Finding the biaxial strain in the (010) plane that gives Sc3In5N8 (Cmm2) a wanted mean nearest-neighbour distance

Question: what biaxial strain in the (010) plane gives Sc3In5N8 (Cmm2) a mean nearest-neighbour distance of 2.1394 Å, within 0.0006 Å? Runs at several settings with CHGNet 0.3.0+D3(BJ) in the chgnet package answer it. The available settings are -1.5, -0.75, 0, +0.75 and +1.5 %. Runs at other values are not possible.

At −0.75 % the result is 2.1313 Å. So far the result is too low. From physics we know that stretching a crystal usually moves its atoms apart. Following that, the next run is at 0 %, which gives 2.1360 Å. The linear estimate from the last two runs is about +0.54 %. The nearest setting that can be used is +0.75 %. It gives 2.1382 Å. A linear estimate through the two latest runs points to about +1.16 %. Taking the nearest setting, +1.5 %, we obtain 2.1396 Å. With this, the target 2.1394 Å is met within the tolerance. The search is complete.